Here, 10 films with (110) faces are candidates for an ionisation energy of 6.0 eV, with a tolerance of 0.1 eV. Their ionisation energies are calculated singly with PBE, run in VASP, until one fits.

Each candidate's band gap is known from earlier work of this kind and is shown in the following table.

| candidate | crystal structure | film | band gap (eV) |
|---|---|---|---|
| ZrCoSb(110) | half-Heusler | 4.3 Å | 0.2 |
| LiH(110) | rock salt | 7.0 Å | 2.9 |
| RbKCl2(110) | P4/mmm | 9.8 Å | 4.7 |
| LiCl(110) | rock salt | 14.6 Å | 5.2 |
| InAgSe2(110) | I-42d | 8.8 Å | 1.0 |
| AgPS3(110) | C2/m | 11.3 Å | 1.5 |
| Na2S(110) | antifluorite | 9.3 Å | 2.3 |
| CdSiAs2(110) | I-42d | 4.2 Å | 1.0 |
| CsRbGeF6(110) | F-43m | 6.4 Å | 6.0 |
| ScAuGe(110) | half-Heusler | 4.4 Å | 0.4 |

Earlier results for films with (110) faces show that those with a larger band gap mostly also have a higher ionisation energy, and this guides the choice among the candidates.

For CsRbGeF6(110), the first crystal examined, the result is 8.0 eV. With the value above the target, LiH(110) is chosen for its smaller band gap of 2.9 eV. Its result is 4.2 eV. The target should lie near a band gap of 4.4 eV, by a straight line through the last two results. RbKCl2(110) has 4.7 eV, the nearest value left. The calculation gives 6.0 eV. The search is complete: RbKCl2(110) gives 6.0 eV, close enough to 6.0 eV. In total, three runs were needed.